## Identifying a crystal with a specified work function among films with (0001) faces that contain tin

Which of 9 films with (0001) faces that contain tin has a work function of 3.42 eV, within 0.05 eV? Candidates are calculated one at a time with PBEsol in GPAW 26.7.0.

The following table gives the mean nearest-neighbour distance of every candidate. These values come from earlier calculations.

```
candidate,crystal structure,film,mean nearest-neighbour distance (Å)
BaGa2Sn(0001),–,"8 Å, Ga at the surface",2.94
ScSn3(0001),P6_3/mmc,8.4 Å,3.06
GaMo6Sn(0001),–,"9 Å, Ga at the surface",2.65
SnSb2(0001),–,"11 Å, Sn at the surface",2.91
MoSn2(0001),P6_222,4.9 Å,2.76
AlCu2Sn2(0001),–,"13 Å, Al at the surface",2.60
Mn3Sn(0001),P6_3/mmc,4.2 Å,2.51
Li5Sn2(0001),R-3m,13.2 Å,2.80
InCu2Sn2(0001),–,"13 Å, In at the surface",2.62
```

For films with (0001) faces that contain tin, earlier results indicate that the work function is mostly smaller when the mean nearest-neighbour distance is larger. This rule guided the next choice.

The first candidate is Mn3Sn(0001), with a work function of 4.57 eV. The value exceeds the target. Next is Li5Sn2(0001), whose mean nearest-neighbour distance is larger, at 2.80 Å. The result is 3.43 eV. The target is met by Li5Sn2(0001), with a value of 3.43 eV.